At which strain along [11-20] under uniaxial stress does the volume per atom of SrCaPt3O8 (R3m) reach 14.080 Å³, within 0.007 Å³? This is answered with PBE calculations in GPAW 26.7.0. The available settings are limited to -2.4, -1.6, -0.8 and 0 %.

Starting at 0 %, the calculation gives 14.134 Å³.

Current result: too high. Because stretching a crystal usually gives it more volume, the search moves to -0.8 %. Result: 14.100 Å³.

The last two runs, joined by a straight line, put the target near -1.27 %. The run at -1.6 %, the closest setting available, gives 14.064 Å³.

The search ends without a match. Settings -1.6 % and -0.8 % are adjacent and bracket the target of 14.080 Å³. Neither result is within tolerance. Closest: -1.6 %, with 14.064 Å³. A straight line between them gives about -1.24 %.